Finding the strain along [100] under uniaxial stress that gives Mo2Si3Ge (Amm2) a chosen density

Question: at which strain along [100] under uniaxial stress does the density of Mo2Si3Ge (Amm2) reach 6.932 g/cm³, within 0.008 g/cm³? Calculations with r2SCAN in VASP answer it. Only the settings -0.8, 0, +0.8 and +1.6 % are available for runs.

Starting at 0 %, the result is 6.998 g/cm³. So far the value is too high, and stretching a crystal usually lowers its density. Hence the next run uses +0.8 %. Result: 6.957 g/cm³.

By a straight line through the last two points, the target lies at about +1.29 %. +1.6 % is nearest and gives 6.916 g/cm³. No setting meets the target. +0.8 % and +1.6 % are neighbours whose results bracket 6.932 g/cm³, but neither lies within the tolerance. The closer is +1.6 %, with 6.916 g/cm³. A straight line between the two reaches 6.932 g/cm³ at about +1.29 %.